# Pressure needed for SrZn2Sb2 (P-3m1) to reach a target volume per atom

For SrZn2Sb2 (P-3m1), the pressure was sought at which the volume per atom equalled 24.633 Å³ to within 0.090 Å³. All runs used PBEsol in VASP 6.6.1. Only the settings 0, 1, 2 and 4 GPa were available for runs.

A first calculation at 0 GPa returned 26.461 Å³. The last result was too high. The next setting, 2 GPa, was chosen on the side indicated by the fact that pressure lowers the volume per atom. It gave 25.459 Å³. A straight line through the last two runs reached the target at about 3.6 GPa. The nearest available setting was 4 GPa, which gave 24.624 Å³. That value lay within the tolerance, and the search was closed.